At which pressure does Ti2Cd2P3Cl3 (C2/m) have a change in volume per atom of −11.42 %, within 0.40 %? To find out, we run PET-OMat-S+D3(BJ) calculations in UPET at several settings. Here the available settings are 1.5, 3, 4.5 and 6 GPa, and results exist for no others.

The search opens with a run at 1.5 GPa, which gives −3.58 %. We started at one end of the available settings, and the value there is too high. Only the settings on the opposite side can help, so the next run uses 3 GPa and yields −6.54 %.

Taking the last two runs as points on a straight line puts the target at roughly 5.5 GPa. Running at 6 GPa, as near to that as the settings allow, gives −11.26 %. Since this lies within the tolerance of the target value, we stop here, having made three runs in total.

Each run mentioned above appears once in the table that follows, in the order it was done.

| pressure (GPa) | change in volume (%) |
|---|---|
| 1.5 | −3.58 |
| 3 | −6.54 |
| 6 | −11.26 |